At which strain along [110] under uniaxial stress does the volume per atom of HfSiO4 (I4_1/amd) reach 10.738 Å³, within 0.005 Å³? Calculations with PET-OMAD-S in UPET are used to answer this question. Within this study, a crystal can be computed at -1.5, -0.75, 0, +0.75 and +1.5 % only.

An initial run is made at 0 %, and it gives 10.716 Å³.

It is well established that stretching a crystal usually gives it more volume. As the current result was too low, the setting +1.5 % was the sensible next choice, and it returned 10.762 Å³.

On a linear estimate from the last two runs, the target lies near +0.72 %. The nearest setting on offer is +0.75 %, with a result of 10.739 Å³.

That is close enough to the target of 10.738 Å³, so the search stops after three runs.